Which of 10 crystals of three elements has a minimum direct gap of 1.3 eV, within 0.1 eV? The minimum direct gap is calculated with PBEsol in Quantum ESPRESSO, one candidate at a time. The crystal structures were relaxed beforehand with PBE, a different method from the one used for these values. Each candidate's mean atomic mass is given below. It does not need to be calculated:

| candidate | structure | mean atomic mass (u) |
|---|---|---|
| MgSiN2 | I-42d | 20 |
| ScInO3 | C2/m | 42 |
| HfSiO4 | Cmmm | 45 |
| Mg3ZnO4 | R-3m | 25 |
| YScO3 | P6_3/mmc | 36 |
| Hf3Ge3N8 | Pm | 62 |
| Mg3CdSe4 | P-43m | 63 |
| YIn2N3 | Immm | 60 |
| Mg3CdTe4 | P-43m | 87 |
| Hf3Si3N8 | P-6 | 52 |

In earlier results for crystals of three elements, crystals with a higher mean atomic mass mostly show a smaller minimum direct gap. That is the rule used here to select candidates. We start with Hf3Si3N8. Its minimum direct gap comes out as 2.2 eV. That is too high, so the next candidate should have a higher mean atomic mass: Hf3Ge3N8, with 62 u. It gives 1.2 eV. That is within the tolerance, so this crystal is the answer, found after two runs.